The aim is to locate the share of Ag replaced by In for which the lattice parameter a of TiAg (P4/nmm) comes to 2.9211 Å within 0.0030 Å, using r2SCAN in VASP 6.6.1. Only 0, 6.25, 12.5 and 25 % are available as settings for the runs.

A first calculation at 6.25 % comes out at 2.9095 Å. The result lies below the target, and a second run at 25 % is needed to see which way the value moves. It comes out at 2.9519 Å.

From a straight line through the last two runs, the target should be met at around 11.4 %. The closest setting is 12.5 %, and it gives 2.9198 Å. That meets the target: at 12.5 % the value is 2.9198 Å, after three runs in total.